### Selecting among crystals of three elements by maximum zone-centre phonon frequency without LO shift

The aim is a crystal among 15 crystals of three elements whose maximum zone-centre phonon frequency without LO shift is 723.18 cm⁻¹, within 20.00 cm⁻¹. The maximum zone-centre phonon frequency without LO shift is obtained with PBE+D3(BJ) in VASP for one candidate after another.

The following values of volume per atom come from earlier calculations on the candidates.

| candidate | structure | volume per atom (Å³) |
|---|---|---|
| LaIO | P4/nmm | 25.65 |
| VBiC2 | R3m | 16.48 |
| HfCdBr6 | R3 | 31.09 |
| SnPbBr6 | R3 | 34.10 |
| HfNCl | R-3m | 16.84 |
| Sn3SeS5 | P3m1 | 23.01 |
| InBrO | Pmmn | 21.71 |
| TaBiBr8 | P2/m | 31.95 |
| LiLaO2 | P4/mmm | 12.71 |
| ScNbTe4 | P-6m2 | 26.94 |
| NbGaS4 | P2/m | 19.44 |
| BeBrF | Ima2 | 21.54 |
| RbZnF3 | cubic perovskite | 14.39 |
| ScAlO3 | R3m | 11.16 |
| Ga2TeSe | P-3m1 | 27.18 |

Earlier results for crystals of three elements show that those with a larger volume per atom mostly have a lower maximum zone-centre phonon frequency without LO shift. This trend guided the choice of candidates.

A first calculation for RbZnF3 yields 363.63 cm⁻¹. Too low, so the search moves to a smaller volume per atom. ScAlO3, with 11.16 Å³, gives 742.72 cm⁻¹. This crystal satisfies the target, and no further candidates are needed.